Calculations with PBEsol in the unnamed plane-wave code were made to find at which share of Al replaced by Cu the mean nearest-neighbour distance of Al (fcc) would come to 2.7887 Å, with a tolerance of 0.0200 Å. Calculations could be performed at 0, 25, 50, 75 and 100 %, and at these settings alone.

The first run, at 0 %, gave 2.8417 Å.

The first run used the extreme setting at one end of the available range, and its value was already too high. Only settings on one side of it could therefore bring the value down, and the next run used 25 %, which gave 2.7509 Å.

The search ended without success. Between the neighbouring settings 0 % and 25 % the result crossed the target of 2.7887 Å, but both values lay outside the tolerance. The nearer of the two was 25 %, at 2.7509 Å, and a straight line between them gave about 15 % for the target.